Among 17 crystals that contain oxygen, a crystal with a band gap of 2.57 eV, within 0.10 eV, is sought. Each candidate is calculated in turn with PBE using SIESTA. Previously calculated values of mean nearest-neighbour distance are as follows.

```
candidate,mean nearest-neighbour distance (Å)
KLaCrO4 (I4mm),2.0978
AlRuBi2O6 (P4/mmm),2.0813
NbInO4 (P-4m2),2.0471
Ca2TiTaO6 (Fm-3m),2.1376
Ta2NbVO10 (Amm2),1.8214
HfSi2O6 (C2),1.6750
SrSn2PbO6 (P4/mmm),2.2426
La2AlBiO6 (P4/mmm),2.1541
Y2Ge2O7 (Fd-3m),2.0171
BaCaTi2O6 (P4/mmm),2.1229
RbNaH2O2 (Pm),1.5089
Ti2SnPbO6 (Fm-3m),2.1424
Ba2ZrRuO6 (Fm-3m),2.2104
NbWO4 (Cmmm),2.0093
SrSn2PbO6 (P4mm),2.1921
InH3O3 (P6_3/m),1.1719
TaNbO4F2 (P4/mmm),1.9701
```

In earlier results for crystals that contain oxygen, the band gap is mostly smaller when the mean nearest-neighbour distance is larger. This relation is used to select the next candidate.

The search starts with NbWO4, which gives 0.00 eV.

Too low. Moving to a smaller mean nearest-neighbour distance, the next candidate is RbNaH2O2 (1.5089 Å), with a result of 2.50 eV.

This crystal therefore meets the criterion, and the search stops after two runs.